## Selecting among crystals of space group Imm2 by band gap

We seek, among 14 crystals of space group Imm2, a crystal whose band gap equals 0.96 eV to within 0.09 eV, calculating the band gap of each candidate in turn with GPAW using PBEsol. Before these calculations, all structures were relaxed using r2SCAN. The following table records the mean atomic mass, already known for every candidate.

| candidate | mean atomic mass (u) |
|---|---|
| Cu2GeSe3 | 72.77 |
| SrCaZr2O6 | 40.61 |
| Zr2SeS | 73.37 |
| Al2GaSb3 | 81.49 |
| B3SbAsP | 43.35 |
| Al2InAsP2 | 50.94 |
| Ga3SbAsP | 72.80 |
| ZnCd2SeS2 | 72.22 |
| ZnHg2Te3 | 141.56 |
| Al2InSbAs2 | 73.40 |
| SrCaTi2O6 | 31.94 |
| Si2Ge2PbC | 70.11 |
| Al2In3Sb5 | 100.72 |
| Al3SbAsP | 51.43 |

Earlier results for crystals of space group Imm2 show that those with a higher mean atomic mass mostly have a smaller band gap, and this trend guided the choice of candidates.

1. Calculated first, Zr2SeS has a band gap of 0.00 eV.
2. The value lies below the target, which points to a candidate whose mean atomic mass is lower. For Al2InAsP2, with 50.94 u, the result is 1.30 eV.
3. On a linear estimate from the two latest results, the target corresponds to a mean atomic mass of roughly 56.81 u, so Al3SbAsP (51.43 u), the closest of those left, is calculated next and yields 1.04 eV.

As this result meets the target within the tolerance, this crystal is the one being looked for, and the search was complete after three runs.